### Setting the strain along [0001] under uniaxial stress so that Sc2AlGaO6 (P-6m2) has the required effective hole mass

We seek the strain along [0001] under uniaxial stress at which Sc2AlGaO6 (P-6m2) has an effective hole mass of 1.19 mₑ (tolerance 0.01 mₑ). The effective hole mass is calculated with PBEsol, using Quantum ESPRESSO. We may carry out runs at -1.6, -0.8, 0, +0.8 and +1.6 % and at no intermediate or additional settings.

Starting at 0 %, the calculation gives 1.13 mₑ.

The value is below the target. With a single run the direction is unknown, so we try +1.6 %, which gives 1.19 mₑ.

That is close enough to the target, so we stop here.